The task is to find which of 9 crystals that contain selenium has an effective electron mass of 0.18 mₑ, within 0.01 mₑ. The effective electron mass is calculated for one candidate at a time, with WC in SIESTA. Earlier calculations give the band gap for every candidate. They are listed below.

<table>
<tr><th>candidate</th><th>structure</th><th>band gap (eV)</th></tr>
<tr><td>RbLaSe2</td><td>R-3m</td><td>2.18</td></tr>
<tr><td>LiInSe2</td><td>Pna2_1</td><td>1.65</td></tr>
<tr><td>Li8Se3S</td><td>Pm-3m</td><td>3.05</td></tr>
<tr><td>Cu2Se</td><td>Pn-3m</td><td>1.63</td></tr>
<tr><td>Cd3HgSeS3</td><td>P3m1</td><td>0.47</td></tr>
<tr><td>Ba2Se3S</td><td>Pc</td><td>0.52</td></tr>
<tr><td>ZnPb3Se4</td><td>P3m1</td><td>0.75</td></tr>
<tr><td>Zn5Se4S</td><td>I-4m2</td><td>1.43</td></tr>
<tr><td>Cd7Te5SeS</td><td>Cm</td><td>0.52</td></tr>
</table>

Within crystals that contain selenium, the effective electron mass is mostly larger where the band gap is larger. This rule from earlier results directs the search. The search starts with Cu2Se. The result is 0.32 mₑ. The target is lower than this. A smaller band gap is needed. ZnPb3Se4, with 0.75 eV, yields 0.43 mₑ. The value for ZnPb3Se4 moved away from the target. This shows that the band gap is only part of the picture. The search proceeds. With the value too high, the next candidate is Cd3HgSeS3, with a smaller band gap (0.47 eV). It yields 0.06 mₑ. This is below the target. The next crystal is Ba2Se3S, whose band gap of 0.52 eV is larger. It gives 0.18 mₑ. The tolerance is met. The search ends after four runs.